For Mg3Hf2O7 (Cmc2_1), the biaxial strain in the (001) plane giving a density of 6.456 g/cm³ within 0.020 g/cm³ is searched for, using r2SCAN as implemented in VASP. The settings considered here are restricted to 0, +1.5, +3 and +4.5 %.

An initial run is made at 0 % and results in 6.724 g/cm³.

It is known that stretching a crystal usually lowers its density. With the current value too high, the calculation was therefore repeated at +3 %, which yielded 6.458 g/cm³. With this value, the target of 6.456 g/cm³ is met within the tolerance, so the search was ended after two runs.